## Setting the density of Ti2Nb2Co5Ni (P4/mmm) by varying the strain along [110] under uniaxial stress

Using PBE in VASP, we search for the strain along [110] under uniaxial stress at which the density of Ti2Nb2Co5Ni (P4/mmm) equals 7.992 g/cm³, give or take 0.004 g/cm³. Since calculations could be done at -1.5, -0.75, 0, +0.75 and +1.5 % only, the question must be answered among these values.

Starting at 0 %, we find 7.965 g/cm³. At present the result is too low. We know that stretching a crystal usually lowers its density, and this points towards -0.75 %. That setting gives 7.985 g/cm³.

We are closer but not there yet. Going further, to -1.5 %, yields 8.005 g/cm³. So the search ends without a match. Between -1.5 % and -0.75 % the result passes through 7.992 g/cm³, but neither setting lands within the tolerance. The nearer is -0.75 % (7.985 g/cm³). Interpolating linearly, the target would be met at about -1.01 %.